Target: an elastic constant C33 of 86.3 GPa (within 0.9 GPa) for PtSeO (P3m1). The share of Se replaced by S is varied and each setting is calculated with rVV10 in the unnamed plane-wave code. The answer is limited to the computed settings, which are 0, 25, 75 and 100 %.

At 25 %, the starting point, the result is 80.5 GPa. The value is below the target. With one point the direction is unknown, so the next run is at 100 %, giving 67.7 GPa. The last step went the wrong way, so 0 %, on the other side, is next. It gives 85.9 GPa. With this run the target of 86.3 GPa is reached within the tolerance, after three runs in all.